At which biaxial strain in the (001) plane does Bi3As5Te6 (Pm) have a volume per atom of 29.51 Å³? A deviation of up to 0.04 Å³ is accepted. The search uses N12 calculations run in VASP 6.6.1. Only the settings -2, -1, 0, +1 and +2 % are available for runs.

The search starts at 0 %. The result is 29.26 Å³. The last result was too low. It follows from physics that stretching a crystal usually gives it more volume. The search accordingly proceeds to +1 %. The run gives 29.49 Å³. The tolerance is met. The search concludes with two runs in total.